At what biaxial strain in its plane does the electron affinity of PtSe2 (single layer) come to 4.493 eV, within a tolerance of 0.010 eV? Calculations with r2SCAN in GPAW 26.7.0 are used to find out. Atomic positions and cells were taken from a prior relaxation with PBE. For this question the available runs cover -2, -1, 0, +1 and +2 % only.

A first calculation at +1 % returns 4.516 eV. The result is above what is sought. To learn which way the setting should change, a second calculation is done at 0 %, which gives 4.464 eV. No available setting reaches the target of 4.493 eV within the tolerance. It falls between the results of the neighbours 0 % and +1 %, of which +1 %, with 4.516 eV, is the closer. Joining the two results with a straight line puts the target at approximately +0.6 %.